This section determines, by PBE calculations in CP2K 2026.2, the pressure for which the mean nearest-neighbour distance of HfPbO3 (cubic perovskite) is 2.209 Å, within 0.003 Å. The admissible settings for a run are limited to 0, 4, 8 and 16 GPa.

Starting at 0 GPa, the calculation gives 2.242 Å. At this stage the result was too high. It is known that pressure usually brings the atoms closer together. Accordingly, the search moved to 4 GPa, where the calculated value was 2.224 Å.

Drawing a straight line through the two latest results gives about 7.3 GPa for the target. The run is made at 8 GPa, the nearest available setting, and yields 2.209 Å. This satisfies the tolerance. In total the search comprised three runs.

In order of execution, the runs were as follows.

| pressure (GPa) | mean nearest-neighbour distance (Å) |
|---|---|
| 0 | 2.242 |
| 4 | 2.224 |
| 8 | 2.209 |